## Setting the energy above the undeformed crystal of SrTiO3 (cubic perovskite) through the isotropic strain

Search over isotropic strain for SrTiO3 (cubic perovskite), target energy above the undeformed crystal 51 meV/atom within 2 meV/atom, using PBEsol in the unnamed code. Settings other than +0.6, +1.2, +1.8, +2.4 and +3 % cannot be run.

At +0.6 % the result is 2 meV/atom. Value too low. Because the energy rises as the crystal is deformed further, the search moves to +1.2 %. Result: 8 meV/atom. Still short of the target. Continuing to +1.8 % gives 19 meV/atom.

Moving further the same way, to +2.4 %: 33 meV/atom. Right direction, not far enough. Next +3 %: 50 meV/atom. This is within tolerance, and the search ends after five runs.